## Which of the films that contain silicon has the wanted work function

Among 10 films that contain silicon, we look for one with a work function of 3.9 eV ± 0.1 eV. Candidates are calculated one by one with r2SCAN in VASP 6.6.1.

The mean nearest-neighbour distance of each candidate is known from earlier calculations and listed below.

```
candidate	crystal structure	film	mean nearest-neighbour distance (Å)
Mg2Cu3Si(10-10)	P6_3/mmc	4.3 Å	2.5222
FeSi2(110)	fluorite	3.8 Å	2.2645
CoNi2Si6(100)	I4/mmm	3.8 Å	2.2787
NiRuSiGe(100)	P2_1	4.7 Å	2.3863
NiSi(110)	P2_13	9.5 Å	2.2938
TiTaSi4(100)	C2/m	6.8 Å	2.5569
BaPtSi3(100)	I4mm	8.8 Å	2.6085
HfPdSi(001)	Pnma	15.1 Å	2.5565
NiPtSi2(110)	P4mm	4.6 Å	2.3298
MoSiC2(11-20)	R3m	9.3 Å	1.8943
```

Guide: among films that contain silicon, earlier results link a larger mean nearest-neighbour distance with a smaller work function in most cases.

First candidate: CoNi2Si6(100), with 4.7 eV. The result is above the target. A larger mean nearest-neighbour distance is needed, so BaPtSi3(100) (2.6085 Å) comes next and gives 3.6 eV. A straight line through the last two results puts the target at a mean nearest-neighbour distance of about 2.5186 Å. Of those left, Mg2Cu3Si(10-10) (2.5222 Å) is nearest and gives 3.9 eV. This is the crystal sought, and the search stops here after three runs.